**Which value of the biaxial strain in the (001) plane gives CaCeCuO4 (Aem2) the wanted strain normal to the plane**

We sought the biaxial strain in the (001) plane at which the strain normal to the plane of CaCeCuO4 (Aem2) reaches 0.476 %, within 0.090 %. The strain normal to the plane was calculated with LDA in GPAW. Only -1, -0.5, +0.5 and +1 % are available as settings for the runs.

A first calculation at −1 % yields 0.935 %.

The current result is too high. Because a crystal that is stretched in a plane usually gets thinner across it, the search moved to −0.5 %, which gave 0.465 %.

The search stops here, since the result matches 0.476 % within the tolerance.